The question is this. At which biaxial strain in the (10-10) plane does the in-plane stress of NbMoSeS3 (P3m1) reach 2.49 GPa, within 0.30 GPa? We answer it with calculations using rev-vdW-DF2 in VASP 6.6.1. Only a fixed set of settings can be run: -2.4, -1.2, +1.2 and +2.4 %.

The search begins at -2.4 %, and this run gives -3.46 GPa.

Here the result is too low. Since more stretching needs more tensile stress, we can tell where to look rather than guess. The next run uses +1.2 %, and it yields 1.32 GPa.

Drawing a straight line through the last two results, we expect the target near +2.1 %. We run at +2.4 %, the closest setting available, and obtain 2.44 GPa.

That value is near enough to the target, so we stop after three runs.